The aim is to find the pressure at which the lattice parameter c of VNi2 (Immm) reaches 7.452 Å, to within 0.003 Å. The lattice parameter c is calculated with PET-OMAD-S in UPET 0.3.1. Calculations are available only at the following settings: 0, 1.5, 3 and 4.5 GPa.

The search begins at 0 GPa, which gives 7.501 Å. The next run uses 1.5 GPa and gives 7.483 Å. This choice follows from the value so far being too high, since pressure usually shortens the lattice parameters. A linear estimate based on the last two runs gives about 4.1 GPa. Taking the nearest available setting, 4.5 GPa, the result is 7.451 Å. That is close enough to 7.452 Å, and no further runs are made. In total three runs were needed.

The following table gives each of these runs in turn, in the order in which they were carried out.

| pressure (GPa) | c (Å) |
|---|---|
| 0 | 7.501 |
| 1.5 | 7.483 |
| 4.5 | 7.451 |